Matching a required formation energy within a set of crystals that contain bismuth

The search is for a crystal among 8 crystals that contain bismuth whose formation energy is -2.498 eV/atom within 0.100 eV/atom. Calculations with PBEsol in VASP are done for one candidate at a time. The known values of mean atomic mass for all candidates are given in the following table.

```
candidate,mean atomic mass (u)
GaAg2BiO4 (P-3m1),69.80
Ca3In2Bi4 (Pnnm),131.75
LaSc2BiO6 (P4/mmm),53.38
AlFeBi2O6 (P4/mmm),59.68
Ga4BiSb3 (Cm),106.64
CdBiS2I (C2/m),102.48
Cs2AgBiCl6 (P4/mmm),79.54
GaTl5Bi6 (I4/mmm),195.46
```

The choice was guided by a trend seen in earlier results for crystals that contain bismuth: a higher mean atomic mass mostly comes with a higher formation energy.

A first calculation for LaSc2BiO6 yields -2.797 eV/atom.

Too low a value is obtained, so the search moves to a higher mean atomic mass. GaAg2BiO4, at 69.80 u, gives -0.904 eV/atom.

A linear estimate from the last two results places the target near a mean atomic mass of 55.97 u. The closest remaining candidate is AlFeBi2O6, at 59.68 u, which gives -1.646 eV/atom.

No crystal meeting the criterion was identified in three runs. The required mean atomic mass is estimated to lie between 53.38 u and 59.68 u, judging from the results obtained and the rule followed in the search. None of the candidates not yet computed has a value in that range. The best result was recorded for LaSc2BiO6: -2.797 eV/atom.